## Selecting among crystals that contain oxygen by volume per atom

Using PBE in GPAW, we calculate the volume per atom of 10 crystals that contain oxygen one by one until a value of 11.527 Å³, within 0.100 Å³, is found.

The candidates and their known mean atomic mass are as follows.

```
candidate    structure  mean atomic mass (u)
YNbO4             Cmmm                 40.97
HfAl2CdO6        P-3m1                 44.09
ScTaPb2O6         Amm2                 73.63
AlAsO3             R3m                 29.98
TaVO4             Cmmm                 49.31
SnC3O8            C2/m                 23.56
ZrO2          P4_2/nmc                 41.07
ZrNbPb2O6          R3m                 69.45
Ti3GeO8           Cmmm                 28.69
Ba3Mn4PbO12      P-3m1                 51.55
```

Earlier results for crystals that contain oxygen link a higher mean atomic mass to a larger volume per atom in most cases, and the candidates are chosen accordingly.

We start with ScTaPb2O6, which gives 14.185 Å³.

The value is too high. We therefore turn to ZrO2, whose mean atomic mass is lower at 41.07 u, and obtain 11.456 Å³.

It is the crystal that was looked for, and the search ends here.